Among 11 crystals of three elements, I look for one whose mean nearest-neighbour distance is 2.07 Å within 0.03 Å. Each candidate gets its own PET-OMAD-S+D3(BJ) calculation in UPET 0.3.1. The table below lists the mean atomic mass of each candidate, which is already known.

| candidate | structure | mean atomic mass (u) |
|---|---|---|
| In2CdSe4 | P-42m | 94 |
| InAlSb2 | P-4m2 | 96 |
| Sr3SbN | Pm-3m | 80 |
| ZnSiP2 | I-42d | 39 |
| ZnCdSe2 | R3m | 84 |
| Hf3TiO8 | I-42m | 59 |
| ZrHfO4 | Cmmm | 56 |
| ZnIn2Se4 | Ama2 | 87 |
| BaClF | P4/nmm | 64 |
| Mg5SeS4 | R3m | 33 |
| GeSnO4 | I-4m2 | 43 |

Earlier results for crystals of three elements show that those with a higher mean atomic mass mostly have a larger mean nearest-neighbour distance. I use this to choose the next candidate. For ZnCdSe2, the first candidate, the mean nearest-neighbour distance comes out as 2.46 Å. That is too high, so I take a crystal with a lower mean atomic mass next: ZrHfO4, whose mean atomic mass is 56 u. It gives 2.07 Å. This crystal meets the target, and I end the search.